Which of these 16 films that contain oxygen has a band gap of 2.8 eV, within 0.1 eV? To find out, we calculate the band gap candidate by candidate, with PBE in Quantum ESPRESSO.

The following table gives the mean nearest-neighbour distance for each candidate, as obtained in earlier calculations.

| candidate | crystal structure | film | mean nearest-neighbour distance (Å) |
|---|---|---|---|
| HfTiO4(001) | C2/m | 19.6 Å | 1.9106 |
| LaSO(110) | Cmce | 8.1 Å | 2.2122 |
| Hf2S3O(001) | P2_1 | 13.1 Å | 2.2480 |
| ZnWO4(010) | P2/c | 17.5 Å | 1.8822 |
| La2TeO2(101) | I4/mmm | 11.8 Å | 2.5338 |
| LaGaO3(11-20) | R-3c | 8.4 Å | 2.0389 |
| LiNiO2(001) | I4_1/amd | 4.2 Å | 1.9525 |
| Sr2CuBr2O2(100) | I4/mmm | 10.0 Å | 2.3945 |
| NbVO5(010) | Cm | 9.3 Å | 1.7439 |
| LiAlO2(11-20) | R-3m | 8.5 Å | 1.8897 |
| Na4ZrCO6(100) | C2 | 4.7 Å | 1.8309 |
| Si2SO3(0001) | – | 7 Å, S at the surface | 1.6766 |
| TiGeO4(010) | Cmmm | 6.5 Å | 1.8570 |
| Ca3Cu2Cl2O4(101) | I4/mmm | 11.5 Å | 2.2169 |
| Sc2TiSiO7(010) | Cm | 8.8 Å | 1.7822 |
| LaCuO2(11-20) | – | 8 Å, La at the surface | 1.9350 |

Earlier results for films that contain oxygen show that those with a larger mean nearest-neighbour distance mostly have a smaller band gap. We use this to guide the choice of candidates.

For LaGaO3(11-20), the first crystal we calculate, the band gap is 2.6 eV.

That lies below the target, so we look for a smaller mean nearest-neighbour distance. The choice is LiNiO2(001), whose mean nearest-neighbour distance is 1.9525 Å, and the result is 0.0 eV.

The calculation for LiNiO2(001) moved away from the target. This shows that the mean nearest-neighbour distance is not the only thing that counts, and we continue. We are below the target, and a crystal with a smaller mean nearest-neighbour distance comes next: Si2SO3(0001), at 1.6766 Å. Its result is 2.8 eV.

With this, the target of 2.8 eV is met, and the search among the crystals ends.